### Screening crystals of three elements by maximum zone-centre phonon frequency without LO shift

Target: a maximum zone-centre phonon frequency without LO shift of 251 cm⁻¹, within 20 cm⁻¹. Candidates: 9 crystals of three elements. Method: r2SCAN in the unnamed code, one calculation per candidate.

Each candidate's volume per atom is available from earlier work, summarised here:

```
candidate,structure,volume per atom (Å³)
ScAl3C3,P-6m2,13.4
CuAgSb2,P-3m1,21.6
AlAgO2,P3m1,10.7
Al2AsP,R3m,21.7
Na2MoO4,Cmcm,14.9
TlAgTe,P4/nmm,29.7
HfTiS4,P2_1/m,19.0
AgAuTe4,P2/c,29.4
Ti3Ta3Al2,R32,16.9
```

Previous results for crystals of three elements point to a simple pattern. Where the volume per atom is larger, the maximum zone-centre phonon frequency without LO shift is mostly lower, and the search follows that.

We start with AlAgO2. Its maximum zone-centre phonon frequency without LO shift comes out at 681 cm⁻¹. That is too high, so a crystal with a larger volume per atom is next: CuAgSb2, whose volume per atom is 21.6 Å³. It gives 171 cm⁻¹. A straight line through the last two results puts the target at a volume per atom of about 19.9 Å³. Of the crystals left, HfTiS4 comes nearest, at 19.0 Å³, and gives 361 cm⁻¹. The search ends without a match. Based on the results so far and the rule guiding the search, the wanted crystal should have a volume per atom between 19.0 Å³ and 21.6 Å³, but none of the untried candidates falls in that range. The closest result was CuAgSb2's, at 171 cm⁻¹. This took three runs in total.